### A target band gap among crystals that contain bismuth

The aim was to find, among 11 crystals that contain bismuth, one whose band gap is 1.0 eV to within 0.1 eV, calculating candidates one after another with PBE+D3 in Quantum ESPRESSO. We took structures that had already been relaxed with PBE. The mean atomic mass, already known for every candidate, is listed below.

| candidate | structure | mean atomic mass (u) |
|---|---|---|
| AlGaBiP | P1 | 84.2 |
| LaAl2BiO6 | I-42m | 49.8 |
| AlGaBiP | Pmm2 | 84.2 |
| LaAl2BiO6 | P4_2/mcm | 49.8 |
| Na3BiO4 | P2/c | 42.7 |
| Ca3Ag3BiP2 | P-6 | 79.4 |
| In4Bi3Sb | Pmma | 151.0 |
| KBiO2 | R-3m | 70.0 |
| CsBiF6 | R-3 | 57.0 |
| LaAl2BiO6 | P4/nbm | 49.8 |
| Cu3BiS3 | P2_12_12_1 | 70.8 |

The choice is guided by earlier results for crystals that contain bismuth, in which a higher mean atomic mass mostly came with a smaller band gap.

1. Starting with LaAl2BiO6 (P4/nbm), we obtain 2.9 eV.
2. The value is above the target, and the next candidate therefore has a higher mean atomic mass. For AlGaBiP (Pmm2), with 84.2 u, the result is 0.0 eV.
3. Joining the last two results by a straight line suggests a mean atomic mass of roughly 72.3 u. The closest remaining candidate is Cu3BiS3, at 70.8 u, which yields 0.6 eV.
4. A straight line through the last two results puts the target at a mean atomic mass of about 61.9 u. Of the remaining candidates, CsBiF6 (57.0 u) comes nearest, and it gives 2.9 eV.
5. A linear estimate from the last two results points to a mean atomic mass of about 68.4 u. Among those left, KBiO2 (70.0 u) is closest, with a result of 0.9 eV.

The result falls within the tolerance, so this is the crystal the search was looking for.